Our task is to find a crystal. It should have a band gap of 3.9 eV, within 0.2 eV. The candidates are 10 crystals that contain silicon, and we calculate them one by one with WC in SIESTA 5.4.2. The structures used here were not relaxed with the same method. They were relaxed beforehand with r2SCAN.

We already know the mean atomic mass of each candidate. They are shown in the table below.

| candidate | structure | mean atomic mass (u) |
|---|---|---|
| HfIn4Si2GeO14 | Cm | 45.03 |
| TaNbSi2 | R-3m | 82.51 |
| W2MoSi6 | Fmmm | 70.24 |
| NbSiC2 | P3m1 | 36.25 |
| CoNi4Si10 | R-3m | 38.30 |
| GaSiP | R3m | 42.93 |
| Zn3CuSiSn3P8 | C2 | 55.73 |
| HfAl4Si2GeO14 | Cm | 29.05 |
| KGaSiO4 | P6_3 | 28.70 |
| AlSiP | R3m | 28.68 |

For crystals that contain silicon, a higher mean atomic mass mostly goes with a smaller band gap. Earlier results show this. It helps us pick the next candidate.

1. The search starts at HfIn4Si2GeO14. There the band gap is 2.3 eV.
2. The target is higher than this. We move to a crystal with a lower mean atomic mass. That is KGaSiO4, at 28.70 u. The result is 4.0 eV.

So this crystal matches the target of 3.9 eV. We can stop the search now.